Goal: find the biaxial strain in the (100) plane at which the density of Sr2HfNbO6 (I4/m) reaches 6.927 g/cm³, within 0.009 g/cm³. We run r2SCAN calculations in VASP 6.6.1. The only settings we can calculate are -2.25, -1.5, -0.75 and 0 %.

We start at -0.75 % and get 6.804 g/cm³. The value so far is too low. Since stretching a crystal usually lowers its density, the next run moves to -1.5 %, which gives 6.863 g/cm³. We fit a straight line to the last two runs, which hits the target near -2.31 %. The run at -2.25 %, closest to that, gives 6.923 g/cm³. That lies close enough to 6.927 g/cm³, and the search ends after three runs.